## Screening of crystals that contain hafnium for a chosen mean nearest-neighbour distance

Among 11 crystals that contain hafnium, one with a mean nearest-neighbour distance of 2.007 Å is sought. The tolerance is 0.030 Å. Calculations use rev-vdW-DF2 in VASP 6.6.1 and cover one candidate per run.

Known mean atomic masses of the candidates:

```
candidate          mean atomic mass (u)
Hf3Si3N8 (R-3m)                    52.3
ZrHfSeS3 (P3m1)                    74.1
HfAg2SnO4 (Cm)                     72.1
HfMoTe3S (P3m1)                   114.9
HfSn2S6 (C2/m)                     67.6
HfPtTe4 (P2/m)                    147.3
HfNbN2 (P4/mmm)                    74.9
ZrHfSe3S (C2/m)                    89.8
Hf2SeS3 (Imm2)                     88.7
HfSi4Ge2C3 (Imm2)                  47.2
HfTa3C4 (I4/mmm)                   96.2
```

Guide for the search: earlier results for crystals that contain hafnium. In these, the mean nearest-neighbour distance is mostly larger where the mean atomic mass is higher. Run 1: HfMoTe3S. Result: 2.698 Å. Since the value is too high, HfSi4Ge2C3 follows. Its mean atomic mass of 47.2 u is lower. The calculation gives 2.023 Å. The tolerance is met. This crystal is the result of the search.